To identify which of 13 crystals of space group Amm2 reaches a formation energy of -0.76 eV/atom within 0.10 eV/atom, the formation energy is calculated candidate by candidate with PBEsol as implemented in GPAW 26.7.0.

The following table lists the candidates together with their mean nearest-neighbour distance, taken from earlier calculations.

\begin{tabular}{lr}
\hline
candidate & mean nearest-neighbour distance (Å) \\
\hline
Ni3Cu3Sn2 & 2.547 \\
Ni3Pd2RuSi3 & 2.324 \\
Zn4Te2SeS & 2.443 \\
Zr3Ti3Al2Ni & 2.667 \\
NbO2F & 1.903 \\
Pd3PtRu2Si3 & 2.411 \\
In4As3P & 2.590 \\
MnZn3Te3Se & 2.542 \\
BaSrTa2O6 & 2.163 \\
Mg2CrMoO8 & 1.754 \\
Y4Al4SiGe3 & 2.754 \\
CaTaNb2O6 & 2.016 \\
CoPd5Ge3 & 2.433 \\
\hline
\end{tabular}

Among crystals of space group Amm2, a larger mean nearest-neighbour distance has been found in earlier results to go mostly with a higher formation energy, and the selection was guided accordingly.

For Mg2CrMoO8, the first crystal calculated, the formation energy comes out as -2.24 eV/atom. To raise the result, a crystal with a larger mean nearest-neighbour distance is selected: BaSrTa2O6 (2.163 Å). Its calculation yields -2.78 eV/atom. The value for BaSrTa2O6 does not follow the rule of thumb and lies further from the target. Other factors besides the mean nearest-neighbour distance must therefore play a role, and the search goes on. To raise the result, a crystal with a larger mean nearest-neighbour distance is selected: Y4Al4SiGe3 (2.754 Å). Its calculation yields -0.72 eV/atom. The target of -0.76 eV/atom is reached within the tolerance, and the search was completed after three runs with this crystal.